**Density of Ga2SbP (R3m) as a function of biaxial strain in the (11-20) plane**

For Ga2SbP (R3m), the biaxial strain in the (11-20) plane is varied until the density is within 0.02 g/cm³ of 4.91 g/cm³. The runs use PBE in VASP. Results can be obtained for -3.6, -2.4, -1.2 and 0 %, and for no setting in between or beyond.

A first run at 0 % yields 4.80 g/cm³.

So far the result is too low. It is known that stretching a crystal usually lowers its density. This points to -2.4 % as the next setting, and it gives 4.96 g/cm³.

The last two runs define a straight line that meets the target at about -1.7 %. Running at the nearest available setting, -1.2 %, gives 4.88 g/cm³.

The search ends without a setting inside the tolerance. Of the two neighbours -2.4 % and -1.2 %, which bracket 4.91 g/cm³, the closer result comes from -1.2 %, with 4.88 g/cm³. Interpolating linearly between them gives about -1.7 %.